Tuning the density of MgCu2 (I4_1/amd) by share of Mg replaced by Cd

We search for the share of Mg replaced by Cd that brings the density of MgCu2 (I4_1/amd) to 5.9 g/cm³, with a tolerance of 0.2 g/cm³. Each run uses r2SCAN in VASP. The choice of settings is limited to 0, 25, 50, 75 and 100 %.

The search begins at 100 %, with a result of 9.2 g/cm³. The first result, taken at an end of the range, was too high. This leaves only one direction open. Running with 50 % gives 7.6 g/cm³.

The direction was right, the step too short. Going further to 25 % gives 6.8 g/cm³. Still on the same side of the target, we go on to 0 %. This gives 6.0 g/cm³. The target is reached at 0 %, with 6.0 g/cm³. This took four runs.